**The density of crystals of four elements and the choice of a crystal**

The task is to find which of 12 crystals of four elements has a density of 6.20 g/cm³, within 0.20 g/cm³. The density is calculated with MACE-MPA-0 in MACE, one candidate at a time.

What we know in advance is the mean atomic mass of each candidate, shown in the table below.

| candidate | mean atomic mass (u) |
|---|---|
| ZrTiZn2O6 (C2/m) | 36.6 |
| MnAgPtGe (F-43m) | 107.6 |
| Zr2HfTiSe8 (P-42m) | 86.7 |
| HfNbAl4C5 (R3m) | 39.9 |
| Nb8Al2C3N3 (P-3m1) | 54.7 |
| ZnCd2SnO4 (Pmm2) | 59.1 |
| TaNbV3Mn (R3m) | 80.3 |
| TaAl2N3O (Immm) | 41.8 |
| Sr2ZrHfO6 (P4/mbm) | 54.1 |
| LaPt2B2C (I4/mmm) | 93.8 |
| SrCaSn2O6 (Amm2) | 46.1 |
| Fe4Sb2TeSe (P-6m2) | 84.2 |

The choice is guided by what earlier results show for crystals of four elements: a higher mean atomic mass usually comes with a higher density.

1. Starting with TaNbV3Mn, we find a density of 9.03 g/cm³.
2. To bring the value down, we move to a lower mean atomic mass and take Sr2ZrHfO6, at 54.1 u. The calculation gives 6.33 g/cm³.

Since the result is within the tolerance, the search has found its crystal.